Search among crystals of space group C2/m for a chosen band gap

Among 9 crystals of space group C2/m, one is sought whose band gap lies within 0.1 eV of 2.8 eV. Candidates are calculated one after the other, using PBEsol in CP2K. The formation energies of the candidates come from earlier calculations. They are as follows.

```
candidate,formation energy (eV/atom)
Fe5Co2,-0.032
TiO2,-3.140
Li5ReO6,-2.097
Rb2K3Cl5,-1.994
Ti2WSnS8,-0.959
Sr4GeSnO8,-2.427
LaLuS3,-2.064
ZrHfTiN3,-1.995
Mo6C5,-0.017
```

For crystals of space group C2/m, the band gap mostly falls as the formation energy rises. Earlier results show this. The choice of the next candidate follows it.

The search starts with Sr4GeSnO8. The result is 2.3 eV. Below the target. The search turns to TiO2, whose formation energy is -3.140 eV/atom, a lower value. Its result is 2.8 eV. This crystal is the one sought. The search ends.